Share of Sn replaced by Zr and the formation energy of GeSn3O8 (P2/m)

Goal: find the share of Sn replaced by Zr at which the formation energy of GeSn3O8 (P2/m) reaches -1.93 eV/atom, within 0.08 eV/atom. Calculations with PBEsol in VASP are used to answer this. We can run at 0, 33.3, 66.7 and 100 %, with nothing in between.

Run 1, at 0 %, comes out at -1.75 eV/atom.

With the starting run at the edge of the range and its value too high, all remaining candidates lie on one side. Result for 33.3 %: -2.17 eV/atom. Outcome: nothing within tolerance. Results for the neighbouring settings 0 % and 33.3 % lie on either side of -1.93 eV/atom. 0 % comes closest with -1.75 eV/atom, and a straight line between the two reaches the target at about 14 %.